The aim here is a density of 5.453 g/cm³ for Zn4CdSe5 (I-4m2), accurate to 0.010 g/cm³, and the setting to vary is the biaxial strain in the (100) plane. All runs use Stillinger-Weber in LAMMPS. It is worth stating the constraint explicitly: the only settings available for runs are -3, -2, -1 and 0 %.

Starting at 0 %, we find 5.386 g/cm³. The value so far is too low. Since stretching a crystal usually lowers its density, the next setting should lie on the side this indicates, and so we take -2 %, which gives 5.528 g/cm³.

The straight line through the two most recent results crosses the target close to -0.9 %. So we run at -1 %, the nearest setting, and get 5.456 g/cm³. The run at -1 % gives 5.456 g/cm³, close enough to 5.453 g/cm³, and the search ends after three runs.